We seek the biaxial strain in the (001) plane at which Ca3SnO (Pm-3m) has a mean nearest-neighbour distance of 2.613 Å, within 0.002 Å. The answer comes from PBE calculations in GPAW 26.7.0. The calculations can be done at -1.5, -0.75, 0, +0.75 and +1.5 % only.

The first run, at 0 %, gives 2.626 Å. A value that is too high calls for a change of setting. Since stretching a crystal usually moves its atoms apart, the change went toward -1.5 %. This gave 2.598 Å.

The last two runs suggest, on a straight line, about -0.70 %. So the next run is at -0.75 %, the nearest setting. It gives 2.612 Å. The run at -0.75 % gives 2.612 Å, close enough to 2.613 Å. In total, three runs were needed.